For MgO (rock salt), the question is which pressure brings the change in volume per atom to -1.930 %, within 0.100 %. Runs with PET-OMat-S in UPET settle it. Calculations are available only at the following settings: 1.5, 3, 4.5 and 6 GPa.

At 4.5 GPa, the starting point, the result is -2.762 %. The result falls short of the target. One run cannot show the direction, so we try 3 GPa as well and obtain -1.875 %. With this result inside the tolerance, the search is complete. It took two runs. Exactly -1.930 % would lie, by interpolation between the runs, at about 3.09 GPa.